Target: volume per atom of 22.83 Å³, within 0.40 Å³, among 14 crystals of space group R3m that contain sulfur. Method PET-OMAD-S+D3(BJ), program UPET 0.3.1, one candidate per run. Candidates and their mean atomic masses, known in advance:

| candidate | mean atomic mass (u) |
|---|---|
| Zn7Se3S4 | 58.8 |
| BiSbS3 | 85.4 |
| CdS | 72.2 |
| Zn5TeS4 | 58.3 |
| Mo2TeSe2S | 84.9 |
| MgZnSeS | 50.2 |
| Bi2TeSeS | 131.3 |
| WS2 | 82.7 |
| InAs3Se3S3 | 67.3 |
| Mg2Cd2TeS3 | 62.2 |
| Al2CS | 24.5 |
| Cd2SeS | 84.0 |
| As2Te2S | 87.4 |
| Hg5Te2Se2S | 144.8 |

Among crystals of space group R3m that contain sulfur, earlier results indicate that a higher mean atomic mass mostly goes with a larger volume per atom. The choice of candidates was guided by this. First run, Zn7Se3S4: volume per atom 19.92 Å³. Below target, hence a candidate with a higher mean atomic mass: WS2 (mean atomic mass 82.7 u) gives 16.45 Å³. The result for WS2 moved away from the target, against the rule of thumb. The mean atomic mass is therefore not all that counts. The search is continued. Since the result is too low, Bi2TeSeS follows, its mean atomic mass being higher at 131.3 u. It gives 27.30 Å³. Too high. Next is As2Te2S, whose mean atomic mass is lower (87.4 u). Result: 23.02 Å³. With this result the search ends, since this crystal is the one being looked for.